# Films that contain mercury screened for a given ionisation energy

This search went through 10 films that contain mercury to find one with an ionisation energy of 5.203 eV, within 0.030 eV, with the ionisation energy obtained for each candidate in turn from PBEsol calculations in VASP. We started from the band gap of the candidates, which earlier calculations had already provided, as given below.

\begin{tabular}{lrrr}
\hline
candidate & crystal structure & film & band gap (eV) \\
\hline
ZnCdHgTe3(010) & Imm2 & 9.0 Å & 1.121 \\
MgCdHgTe3(010) & Imm2 & 6.9 Å & 1.353 \\
Zn3Hg2S5(11-20) & R3m & 3.9 Å & 2.042 \\
CdHg2Te3(010) & – & 14 Å, Te at the surface & 0.571 \\
Cd3Hg2Ge5N10(11-20) & – & 8 Å, Hg at the surface & 0.329 \\
Hg2TeSe(11-20) & P3m1 & 8.9 Å & 0.757 \\
Hg3SeS2(100) & I-4m2 & 8.4 Å & 0.623 \\
CaHgI2F2(11-20) & R-3m & 3.9 Å & 2.756 \\
Cd4HgTe5(100) & I-4 & 20.5 Å & 0.631 \\
Zn3Hg2SeS4(11-20) & R3m & 4.0 Å & 2.060 \\
\hline
\end{tabular}

The choice of the next candidate followed earlier results for films that contain mercury, in which a larger band gap was mostly accompanied by a higher ionisation energy. We started with Zn3Hg2SeS4(11-20), which gave 5.843 eV. That was too high, so a crystal with a smaller band gap came next: ZnCdHgTe3(010), whose band gap was 1.121 eV. It gave 5.071 eV. A linear estimate based on the last two results gave a band gap of about 1.282 eV. MgCdHgTe3(010), with 1.353 eV, came nearest of the candidates left and gave 5.225 eV. That result matched 5.203 eV within the tolerance, so the search stopped after three runs.